Matching a wanted volume per atom among crystals that contain aluminium

Here the aim is to find, among 11 crystals that contain aluminium, one with a volume per atom of 11.1 Å³, within 0.7 Å³. The calculations use PET-OMat-S in UPET and cover one candidate at a time. The table below lists the mean atomic mass of each candidate. These values are already known.

```
candidate	mean atomic mass (u)
YAl10InN12 (P-1)	26.73
LiAlCuAu (F-43m)	73.61
Al3GaIn2Sb5As (Cm)	88.67
AlGaInN3 (P2_1)	42.26
Al3Sb2As (Imm2)	66.56
AlTlAsP (Pmn2_1)	84.31
Mn4Al8Co2CuAu (Fmmm)	50.87
AlGaNi2 (Heusler)	53.52
Al3BN4 (P-43m)	18.47
TiTaAl9W (Fmm2)	54.62
Al2Ga3InP6 (P-4m2)	46.98
```

Earlier results for crystals that contain aluminium show that those with a higher mean atomic mass mostly have a larger volume per atom. This guides the choice.

The search starts with Al2Ga3InP6. It gives 21.7 Å³. The value is too high. So the search moves to a lower mean atomic mass. The next candidate is YAl10InN12 (26.73 u), which gives 9.4 Å³. This is too low. So the next candidate should have a higher mean atomic mass. It is AlGaInN3, with a mean atomic mass of 42.26 u. It gives 12.6 Å³. The search ended without a match. From the results so far and the search rule, the wanted crystal should have a mean atomic mass between 26.73 u and 42.26 u. None of the untried candidates lies in that range. The closest result was that of AlGaInN3, with 12.6 Å³.